For Si (P6_3/mmc), the question was at which pressure its minimum direct gap would equal 1.182 eV, within 0.010 eV. It was answered with PBE calculations run in GPAW 26.7.0. The crystal structures had been relaxed with PBEsol before these calculations. Runs were possible only at 0, 2, 4 and 8 GPa.

The first calculation was done at 0 GPa and gave 1.123 eV. Because the first run had already used an extreme setting and its value was too low, the search could only move in one direction. The next run used 4 GPa, which gave 1.237 eV. A linear estimate from the last two runs put the target at about 2.1 GPa, so the next run was at 2 GPa, the closest setting available. It gave 1.183 eV. The result matched the target of 1.182 eV within the tolerance, and no further runs were made.